This search looks among 11 crystals that contain zirconium for a formation energy of -1.00 eV/atom within 0.10 eV/atom. Each candidate is calculated in turn with PBEsol in VASP 6.6.1. From earlier calculations, mean nearest-neighbour distance is already known for each candidate:

```
candidate            mean nearest-neighbour distance (Å)
Zr4CN3 (R-3m)                                     2.2846
Zr4Ti4Ag3Hg (I4mm)                                2.8373
Zr4HfAlN6 (Pm)                                    2.1803
Zr2HfMoN4 (C2/m)                                  2.1996
Y3ZrN4 (Cmmm)                                     2.3434
Zr3HfPt4Ge4 (P-43m)                               2.6476
ZrTl2NiTe4 (I-42m)                                2.7486
Zr4Hf3N7 (C2/m)                                   2.2417
ZrNbN2 (P4/mmm)                                   2.2324
BaSrZrSnO6 (I-4)                                  2.1947
CaZr2PbO6 (Amm2)                                  2.1163
```

The choice of candidates draws on earlier results for crystals that contain zirconium, in which those with a larger mean nearest-neighbour distance mostly show a higher formation energy. Starting with ZrTl2NiTe4, the calculation gives -0.27 eV/atom. Since the result is above the target, Zr3HfPt4Ge4 is chosen next for its smaller mean nearest-neighbour distance of 2.6476 Å. Its result is -1.03 eV/atom. Being within the tolerance, this crystal concludes the search.